The task is to find a crystal with a maximum zone-centre phonon frequency without LO shift of 375.8 cm⁻¹, within 20.0 cm⁻¹, among 12 crystals with the zinc-blende structure. Each candidate is calculated separately with PBEsol in VASP. The following table gives the bulk modulus of the candidates. The values come from earlier calculations.

| candidate | bulk modulus (GPa) |
|---|---|
| TaC | 238.2 |
| ZnS | 78.4 |
| MnSe | 40.0 |
| BAs | 140.8 |
| CuTe | 65.5 |
| HgSe | 51.5 |
| InP | 66.7 |
| ZrC | 153.7 |
| FeN | 301.8 |
| MgSe | 48.0 |
| ZnTe | 50.9 |
| CdO | 104.8 |

In earlier results for crystals with the zinc-blende structure, the bulk modulus and the maximum zone-centre phonon frequency without LO shift mostly rise together, so a higher bulk modulus points to a higher maximum zone-centre phonon frequency without LO shift. This rule informs the choice. We begin with MgSe, which gives 271.0 cm⁻¹. The value lies below the target. A higher bulk modulus is called for, and ZnS, at 78.4 GPa, gives 280.5 cm⁻¹. Since the value is too low, the next candidate should have a higher bulk modulus. For CdO (104.8 GPa), the result is 335.9 cm⁻¹. A straight line through the last two results puts the target at a bulk modulus of about 123.8 GPa. Among the remaining candidates, BAs comes nearest with 140.8 GPa, and it gives 691.4 cm⁻¹. After four runs, the search has not found the wanted crystal. The results and the guiding rule place its bulk modulus between 104.8 GPa and 140.8 GPa, with 375.8 cm⁻¹ as the aim. No untried candidate falls in this interval. The nearest value came from CdO, with 335.9 cm⁻¹.